The target was an effective hole mass of 0.48 mₑ, within 0.03 mₑ, among 11 crystals of two elements. Calculations used TASK in GPAW 26.7.0, one candidate at a time. All structures were taken from prior relaxations with HSE06.

The table below records the minimum direct gap of each candidate, taken from earlier calculations.

| candidate | structure | minimum direct gap (eV) |
|---|---|---|
| HfS2 | P4_2/nmc | 1.87 |
| ZnTe | P6_422 | 1.55 |
| ZnO | wurtzite | 2.04 |
| SiGe | P-6m2 | 1.43 |
| BaO2 | I4/mmm | 3.75 |
| HfSe2 | P4_2/nmc | 1.32 |
| ZnTe | wurtzite | 2.58 |
| BaO | NiAs type | 3.91 |
| AlN | rock salt | 7.65 |
| MgS | wurtzite | 6.02 |
| GeSe2 | I-42d | 2.86 |

Earlier results for crystals of two elements showed that those with a larger minimum direct gap mostly had a larger effective hole mass. This trend guided the choice of candidates. First, HfSe2 was calculated. Its effective hole mass came out as 0.37 mₑ. The result lay below the target. The next candidate, ZnTe (P6_422), had a larger minimum direct gap (1.55 eV) and gave 0.26 mₑ. With ZnTe (P6_422) the result moved away from the target, contrary to the rule of thumb. More than the minimum direct gap was involved, so the search went on. Since the value fell short of the target, HfS2 was chosen for its larger minimum direct gap of 1.87 eV. Its result was 0.47 mₑ. The match was found here, after three runs.